**Adjusting the biaxial strain in the (0001) plane to set the minimum direct gap of LuAlO3 (R3m)**

The task here is to find the biaxial strain in the (0001) plane at which the minimum direct gap of LuAlO3 (R3m) comes to 6.48 eV, within 0.01 eV. We answer it by calculation with PBE0@PBE in GPAW 26.7.0. The structures used here are not relaxed with the present method but had been relaxed earlier with PBE. For this question the available settings are -3, -2, -1 and 0 %, and the answer must be drawn from among them.

We begin at 0 % and obtain 6.20 eV. Because the opening run used a setting at the end of the range and fell short, every remaining candidate lies on a single side of it. We take -1 % next and obtain 6.28 eV.

A straight line through the last two runs reaches the target at about -3.5 %. The nearest setting available is -3 %, which gives 6.48 eV. That is within the tolerance, and the search stops here.